# Candidates among crystals that contain magnesium with a prescribed volume per atom

To find a crystal with a volume per atom of 13.59 Å³ (tolerance 0.40 Å³) among 9 crystals that contain magnesium, we calculated candidates individually with PBEsol in VASP.

Already known for all candidates, the mean atomic mass is shown below.

\begin{tabular}{lrr}
\hline
candidate & structure & mean atomic mass (u) \\
\hline
Mg3CdSe2S2 & P3m1 & 50.92 \\
Mg2Cu2SnSb & P-4m2 & 69.36 \\
MgMn2CdO4 & Pm & 38.82 \\
MgAs2P2 & P2\_1/c & 47.22 \\
MgZrHf2 & Pmm2 & 118.13 \\
MgCd4HgSeS5 & Cm & 76.15 \\
MgCN2 & I-42d & 16.08 \\
KMgScN2 & P-4m2 & 27.27 \\
Mg3ZnSe4 & P-6m2 & 56.77 \\
\hline
\end{tabular}

Guided by earlier results for crystals that contain magnesium, candidates were chosen on the basis that a higher mean atomic mass mostly goes with a larger volume per atom among them.

We began with MgZrHf2, whose volume per atom comes out as 21.45 Å³. Next, Mg3ZnSe4 was chosen for its lower mean atomic mass of 56.77 u, since the previous value was too high. It yields 23.78 Å³. Against the expected trend, Mg3ZnSe4 moved the result further from the target. Since the mean atomic mass does not account for everything, we continued. Being too high, the value calls for a lower mean atomic mass. For MgCN2, with 16.08 u, the result is 13.82 Å³. With this result within the tolerance, the crystal meets the target of 13.59 Å³, and no further candidates were examined.